On the strain along [010] under uniaxial stress at which TiSiO4 (C2/m) attains a set band gap

For TiSiO4 (C2/m), the strain along [010] under uniaxial stress is varied until the band gap equals 2.839 eV within 0.008 eV. All runs use r2SCAN in VASP. The available settings are limited to -1.5, 0, +1.5 and +3 %.

The search begins at 0 %, which gives 2.985 eV.

Too high. Since one run does not show which way to go, +3 % is tried next and gives 2.836 eV. This is close enough to the target. The search was completed in two runs.